We run ABINIT 10.8.3 with PBEsol at several values of the pressure until the density of ZrO2 (fluorite) lies within 0.02 g/cm³ of 6.41 g/cm³. We restrict the calculations to the settings 0, 4, 8, 12 and 16 GPa, since the setup admits no others.

Starting at 0 GPa, we find 6.31 g/cm³. The current value is too low. Since pressure raises the density, the search moves to 8 GPa, which gives 6.50 g/cm³. From a linear estimate through the last two points, the target lies at about 4.2 GPa. At the nearest setting, 4 GPa, we find 6.41 g/cm³. That meets the tolerance, so no further run is needed.